The strain along [100] under uniaxial stress is sought at which the minimum direct gap of HfSiO4 (I4_1/amd) comes to 5.522 eV, to within 0.010 eV. Runs use PBEsol with VASP. The crystal structures were relaxed beforehand with PBE. The entries for this crystal cover 0, +1.2, +2.4 and +3.6 % and no other settings.

At +3.6 %, the starting point, the result is 5.271 eV. A value below the target at the end of the range leaves only one direction open. The run with +2.4 % comes next and gives 5.355 eV.

A straight line through the last two runs reaches the target at about 0.0 %. The nearest available setting, 0 %, gives 5.516 eV. The result lies within the tolerance, and the search stops here.